We search 11 crystals that contain cadmium for a longitudinal speed of sound of 3.91 km/s, with a tolerance of 0.03 km/s, calculating one candidate at a time with PET-OMAD-S in UPET 0.3.1. The table below lists the volume per atom of every candidate, taken from earlier calculations.

| candidate | volume per atom (Å³) |
|---|---|
| Zn2Cd2TeSe3 (Cm) | 26.53 |
| Zn3CdTe2Se2 (Cmm2) | 26.55 |
| Cd2TeSe (R3m) | 31.12 |
| ZnCd3Te4 (P-43m) | 32.58 |
| Cd4Te3Se (P-43m) | 32.67 |
| Zn3BeCd3Se7 (R3m) | 23.96 |
| Cd8Te6SeS (Cm) | 32.14 |
| ZnCdSe2 (P-4m2) | 25.13 |
| RbCdCl3 (cubic perovskite) | 27.69 |
| CdHgSeS (P3m1) | 26.70 |
| Cd3SnS4 (Pm-3m) | 20.48 |

For crystals that contain cadmium, previous calculations suggest that as the volume per atom rises, the longitudinal speed of sound tends to fall. We choose the next candidate on that basis.

1. The first candidate is Cd4Te3Se, whose longitudinal speed of sound comes out at 3.24 km/s.
2. To bring the value up, we pick a crystal with a smaller volume per atom: Zn2Cd2TeSe3, at 26.53 Å³. This gives 3.67 km/s.
3. The last two results, joined by a straight line, point to a volume per atom near 23.10 Å³. We therefore try Zn3BeCd3Se7 (23.96 Å³), the nearest remaining candidate, and obtain 4.00 km/s.
4. A straight line through the last two results puts the target at a volume per atom of about 24.66 Å³. Of the remaining candidates, ZnCdSe2 comes nearest (25.13 Å³), and it gives 3.90 km/s.

That is within the tolerance, so the search ends here after four runs.